Using PET-OMat-S in UPET 0.3.1, we will calculate the bulk modulus of 15 crystals of space group P4mm that contain palladium one by one until we find one at 179.8 GPa, allowing a deviation of 5.0 GPa. Since the formation energy of each candidate was calculated earlier, we can list it right away:

```
candidate    formation energy (eV/atom)
Ba2Pd4Bi3P                      -0.5584
MnFe6PdPt2                      -0.0606
CoPdSiGe                        -0.2911
NiPdSiGe                        -0.3256
Ni2PdPt                         -0.0235
MnFe3Ni3Pd                      -0.0368
Mn2Ni3Pd3                       -0.1580
Pd2SiGe                         -0.4272
MnFe2Ni8Pd                      -0.0887
CoNiPd2Pt2                      -0.0574
Ba2Pd4As3P                      -0.7571
Au5Pd3                          -0.0750
AlGaNiPd                        -0.5995
MnFe3Ni2Pd2                     -0.0434
Ba2Pd4Sb3P                      -0.7051
```

What do earlier results for crystals of space group P4mm that contain palladium tell us? Mostly, a higher formation energy goes together with a higher bulk modulus, and we will let this guide the choice.

As a first try, Ba2Pd4Bi3P gives 49.0 GPa.

This is too low, so a crystal with a higher formation energy is taken next: Ni2PdPt, with -0.0235 eV/atom. It gives 198.8 GPa.

Next, we draw a straight line through the last two results. It meets the target near a formation energy of -0.0913 eV/atom, so we take MnFe2Ni8Pd, the closest remaining candidate at -0.0887 eV/atom, and get 143.1 GPa.

From the last two results, a linear estimate points to a formation energy of roughly -0.0457 eV/atom. We try MnFe3Ni2Pd2, whose formation energy of -0.0434 eV/atom is nearest, and obtain 110.9 GPa.

Here MnFe3Ni2Pd2 breaks the rule of thumb, since its result lies further from the target. This shows that formation energy is not everything, so we keep searching. Because the result is too low, we choose MnFe3Ni3Pd, whose formation energy of -0.0368 eV/atom is higher. Its result is 178.4 GPa.

That value is close enough to the target of 179.8 GPa, and this crystal is the one the search was after. It took five runs.